The question for Mg3ZnO4 (Cmmm) is at which biaxial strain in the (001) plane its mean nearest-neighbour distance reaches 2.1178 Å, within 0.0020 Å. We are answering it with PBEsol calculations in VASP. For now, the set of settings we can run is limited to -1.2, 0, +1.2 and +2.4 %.

First up is the run at 0 %, which gives 2.1012 Å. Our current value is too low, and stretching a crystal usually moves its atoms apart. That tells us which side to search, so the next setting was +1.2 %, giving 2.1125 Å. Since the last step was in the right direction but too short, we pushed on to +2.4 %, which gives 2.1221 Å. We have run out of settings to try. +1.2 % and +2.4 % sit next to each other and their results straddle 2.1178 Å, but neither is close enough. The better of the two is +2.4 %, giving 2.1221 Å. A linear estimate places the target near +1.9 %.